Task: among 12 crystals of space group I-4m2, find one with a mean nearest-neighbour distance of 2.742 Å, within 0.040 Å. Each candidate is calculated separately with PBEsol in VASP.

Known in advance is the mean atomic mass of each candidate, as listed here:

\begin{tabular}{lr}
\hline
candidate & mean atomic mass (u) \\
\hline
Si2SnC3 & 35.2 \\
AlGa2Bi3 & 132.2 \\
PbSb2Te4 & 137.3 \\
BeCd2Se3 & 78.5 \\
Zn7Se2S5 & 55.4 \\
SiGeO4 & 27.5 \\
TiBN2Cl & 24.4 \\
Ge3Pb5C2 & 127.8 \\
Si2BiSbO8 & 42.9 \\
BaCoPtAs2 & 108.2 \\
LaYV2O8 & 38.1 \\
AlSb2As2N & 72.4 \\
\hline
\end{tabular}

Among crystals of space group I-4m2, earlier results show that a higher mean atomic mass mostly goes with a larger mean nearest-neighbour distance. We use this to choose the next candidate.

The search begins with PbSb2Te4, whose mean nearest-neighbour distance is 3.033 Å. With the value above the target, BaCoPtAs2 is chosen for its lower mean atomic mass of 108.2 u. It yields 2.619 Å. Drawing a straight line through the last two results gives a mean atomic mass of about 116.8 u. The closest remaining candidate is Ge3Pb5C2, at 127.8 u, which gives 2.529 Å. Against the rule of thumb, Ge3Pb5C2 takes the result further from the target. Clearly mean atomic mass is not the only factor, and the search continues. With the value below the target, AlGa2Bi3 is chosen for its higher mean atomic mass of 132.2 u. It yields 2.743 Å. That is within the tolerance, so this crystal is the answer, found after four runs.